Screening films with (010) faces that contain oxygen for a target band gap

Which of 11 films with (010) faces that contain oxygen has a band gap of 2.177 eV, within 0.100 eV? To find out, the band gap is calculated with r2SCAN+D3(BJ)-ATM in the unnamed code, one candidate at a time.

Earlier calculations already provide the mean nearest-neighbour distance of each candidate, listed in the table below.

```json
[
  {"candidate": "Na2LiRh3O6(010)", "crystal structure": "C2/m", "film": "14.1 Å", "mean nearest-neighbour distance (Å)": 2.076},
  {"candidate": "Ga2O3(010)", "crystal structure": "Pbcn", "film": "7.5 Å", "mean nearest-neighbour distance (Å)": 1.895},
  {"candidate": "LaTaO4(010)", "crystal structure": "P2/c", "film": "11.3 Å", "mean nearest-neighbour distance (Å)": 1.979},
  {"candidate": "Ba6NO3F2(010)", "crystal structure": "C2/m", "film": "11.7 Å", "mean nearest-neighbour distance (Å)": 2.602},
  {"candidate": "SiGeO4(010)", "crystal structure": "P2_1/c", "film": "10.9 Å", "mean nearest-neighbour distance (Å)": 1.761},
  {"candidate": "NbVO5(010)", "crystal structure": "Cm", "film": "7.4 Å", "mean nearest-neighbour distance (Å)": 1.727},
  {"candidate": "TaNbO5(010)", "crystal structure": "P2_1/m", "film": "9.6 Å", "mean nearest-neighbour distance (Å)": 1.871},
  {"candidate": "Al2SiGeO7(010)", "crystal structure": "Cm", "film": "7.8 Å", "mean nearest-neighbour distance (Å)": 1.712},
  {"candidate": "NbGaO4(010)", "crystal structure": "P2/c", "film": "16.7 Å", "mean nearest-neighbour distance (Å)": 1.894},
  {"candidate": "Mg3Cd2O5(010)", "crystal structure": "Immm", "film": "4.4 Å", "mean nearest-neighbour distance (Å)": 2.141},
  {"candidate": "Ta2O5(010)", "crystal structure": "Cmmm", "film": "19.5 Å", "mean nearest-neighbour distance (Å)": 1.927}
]
```

Among films with (010) faces that contain oxygen, the mean nearest-neighbour distance and the band gap tend to move in opposite directions in earlier results, so a larger mean nearest-neighbour distance points to a smaller band gap. This helps decide where to look. First in line is Al2SiGeO7(010), with a calculated band gap of 3.667 eV. Being too high, the result points towards a larger mean nearest-neighbour distance, so LaTaO4(010) is tried next. Its mean nearest-neighbour distance is 1.979 Å, and it yields 4.416 eV. The result for LaTaO4(010) moved away from the target, against the rule of thumb, so the mean nearest-neighbour distance is evidently not all that counts. The search goes on. Since the value is above the target, the search moves to a crystal with a larger mean nearest-neighbour distance, namely Mg3Cd2O5(010) (2.141 Å), which gives 2.188 eV. That falls inside the tolerance, so this is the crystal the search set out to find.